Goal: a mean nearest-neighbour distance of 2.139 Å (within 0.001 Å) for Ti2Mo2C3 (R3m), reached by changing the biaxial strain in the (0001) plane. Calculations were done with PET-OMat-S in UPET. Runs were only possible at -1, 0, +1 and +2 %.

Starting at 0 %, we obtained 2.129 Å. Because stretching a crystal usually moves its atoms apart and the last result was too low, the next setting followed directly: +2 %. Its run gave 2.143 Å. Following a straight line through the last two points, the target should be reached near +1.4 %. We used +1 %, the nearest available setting, and obtained 2.136 Å. We found no setting that hit 2.139 Å within the tolerance. The neighbouring settings +1 % and +2 % fell on either side of it, and the closer result came from +1 %, at 2.136 Å. A straight line through both results crossed the target near +1.4 %.